Finding the biaxial strain in the plane normal to [001] that gives GaN (wurtzite) a target band gap

Target: a band gap of 1.55 eV for GaN (wurtzite), to within 0.03 eV, by varying the biaxial strain in the plane normal to [001]. Calculations were done with PBE in the unnamed code. The settings open to us are limited to -3.37, -2.25, -1.74, -1.22, 0, +0.79, +0.82, +0.95, +1.53 and +3.84 %.

Starting at +3.84 %, we obtain 1.22 eV. Starting from an extreme setting gave a value below the target. That leaves only the settings on one side, and +1.53 % comes next, at 1.54 eV. This is close enough to 1.55 eV, and the search ends after two runs.